# Screening crystals that contain rhenium for a chosen density of states near the Fermi level

Let's find a crystal among 9 crystals that contain rhenium whose density of states near the Fermi level is 0.663 states/eV per atom, within 0.030 states/eV per atom. We run CP2K 2026.2 with PBEsol on one candidate at a time. Before any of this, the structures had already been relaxed with r2SCAN. The table below gives the mean atomic mass of each candidate, which we know in advance.

```
candidate    structure  mean atomic mass (u)
Cr3Re7            P3m1                145.95
Ta2ReMoP4         P3m1                 95.99
GaRe3            Pm-3n                157.09
V3Re7             P3m1                145.63
CrReO6          P4/mmm                 41.77
TaReW             Amm2                183.67
Re3B              Cmcm                142.36
Re7W3             P3m1                185.50
Y2Re4SiGeC2       Amm2                104.74
```

Earlier results for crystals that contain rhenium show that those with a higher mean atomic mass mostly have a higher density of states near the Fermi level, and we use this to guide the choice.

1. First up is V3Re7, with a density of states near the Fermi level of 1.246 states/eV per atom.
2. The result exceeds the target. The next choice, CrReO6, has a lower mean atomic mass of 41.77 u and gives 0.302 states/eV per atom.
3. Linearly, the last two results point to a mean atomic mass near 81.49 u. The closest candidate still open is Ta2ReMoP4 at 95.99 u, which gives 0.414 states/eV per atom.
4. As the result falls short of the target, Re3B, with a higher mean atomic mass of 142.36 u, is calculated next and gives 0.564 states/eV per atom.

After four runs, the picture is this. Based on our results and the rule behind the search, the wanted crystal should have a mean atomic mass between 142.36 u and 145.63 u. When we check the untried candidates, not one of them has a mean atomic mass in that interval. So we close the search without finding it. For reference, the closest value we saw was Re3B's, 0.564 states/eV per atom.